### Searching over biaxial strain in the (0001) plane for a target density in TaMo3Se8 (P-6m2)

Our question: at what biaxial strain in the (0001) plane does the density of TaMo3Se8 (P-6m2) reach 7.460 g/cm³, within 0.020 g/cm³? We answer it with PBE+D3(BJ) calculations in VASP. We can only run the calculation at a fixed set of settings. These are -1.6, -0.8, 0, +0.8 and +1.6 %.

Run one, at -1.6 %, gives 7.766 g/cm³. Physics tells us that stretching a crystal usually lowers its density. The value is too high, so we step to -0.8 %. The result is 7.671 g/cm³. A linear estimate gives about +0.98 %. We pick +0.8 %, the closest available setting. The run gives 7.466 g/cm³. This is close enough to the target of 7.460 g/cm³. We stop here.